Control of density in Si2C3 (Imma) by pressure

This memo describes a search for the pressure at which Si2C3 (Imma) has a density of 3.386 g/cm³, with a tolerance of 0.007 g/cm³. The calculations use PBEsol in Quantum ESPRESSO 7.5. Only the following settings can be evaluated: 0, 3, 6 and 9 GPa.

The search begins at 0 GPa, which gives 3.300 g/cm³. With the result too low, the next setting is chosen on the side indicated by physics: pressure raises the density. The run at 6 GPa returns 3.388 g/cm³. The result agrees with the target of 3.386 g/cm³ within the tolerance, so no further runs are needed.